**Finding the pressure that gives TiWTe3Se (P3m1) a chosen lattice parameter c**

The aim is to find the pressure at which the lattice parameter c of TiWTe3Se (P3m1) reaches 13.0194 Å, within 0.0300 Å. Calculations with rev-vdW-DF2 in VASP answer this. The calculations are available only at the following settings: 0, 1, 2 and 3 GPa.

The initial setting is 0 GPa. It gives 13.6660 Å. The last result was too high. The correction follows from the fact that pressure usually shortens the lattice parameters. The next run was made at 1 GPa. This gave 13.2884 Å. A straight line through the last two runs reaches the target at about 1.7 GPa. The nearest available setting is 2 GPa, which gives 13.1387 Å. The last two runs suggest, by a linear estimate, a setting of about 2.8 GPa. The closest available one is 3 GPa. It gives 13.0224 Å. With this result, the target of 13.0194 Å is met within the tolerance. The search is complete.